### Tuning the minimum direct gap of B3PN2 (Imm2) through the strain along [100] under uniaxial stress

Using GPAW and r2SCAN, we look for the strain along [100] under uniaxial stress at which the calculated minimum direct gap of B3PN2 (Imm2) equals 1.137 eV, allowing a deviation of 0.020 eV. For this task, the runs have been set up at -1.6, -0.8, 0, +0.8 and +1.6 % and at no other settings.

A first run at 0 % gives a value of 1.036 eV. This is too low, and from a single run we cannot tell which way to go, so we make a second run at +1.6 %. It gives 1.221 eV. The linear estimate based on the last two runs is about +0.87 %. Since +0.8 % is the nearest setting we have, we run there and find 1.136 eV. This result is within the tolerance, which completes the search.